The mean nearest-neighbour distance of AlBAs2 (R3m) was to be brought to 2.10 Å, within 0.01 Å, by choosing the pressure. Each run used PBE+D3(BJ) in Quantum ESPRESSO. Runs were possible only at 0, 5, 10, 15 and 20 GPa.

A first calculation at 0 GPa returned 2.18 Å.
The last value came out too high. As pressure usually brings the atoms closer together, the appropriate side was clear, and 5 GPa produced 2.15 Å.
A linear estimate from the last two runs put the target near 13.3 GPa. The run at 15 GPa, the closest setting available, gave 2.10 Å.
The tolerance was met at this point, and the search for 2.10 Å was complete.